# Screening crystals that contain indium for a target band gap

Question: which of 13 crystals that contain indium has a band gap of 0.858 eV, within 0.060 eV? The band gap is calculated with WC in ABINIT 10.8.3, one candidate at a time. Structures come from an earlier relaxation with r2SCAN. Each candidate's mean atomic mass is known beforehand and listed below.

| candidate | mean atomic mass (u) |
|---|---|
| InCuSe2 (P-4m2) | 84.1 |
| Al2InP2N (Imm2) | 40.8 |
| In3AsPN (Imm2) | 77.4 |
| AlGa2In3P6 (Pm) | 58.1 |
| ScInN2 (Pmn2_1) | 46.9 |
| Al2InP3 (P3m1) | 43.6 |
| InCuTe2 (P-4m2) | 108.4 |
| InN (wurtzite) | 64.4 |
| AlInS3 (R3c) | 47.6 |
| Rb2KInF6 (Fm-3m) | 43.9 |
| Al2InAsP2 (Imm2) | 50.9 |
| GaInO3 (R3m) | 46.5 |
| Sc2AlIn3N6 (P2/m) | 45.4 |

For crystals that contain indium, earlier results suggest that the band gap is mostly smaller where the mean atomic mass is higher, so the choice follows the mean atomic mass.

GaInO3 comes first. Its band gap is 0.441 eV. To go up, the next choice is Al2InP2N, whose mean atomic mass of 40.8 u is lower. It gives 0.846 eV. The result meets the target of 0.858 eV, which ends the search with this crystal.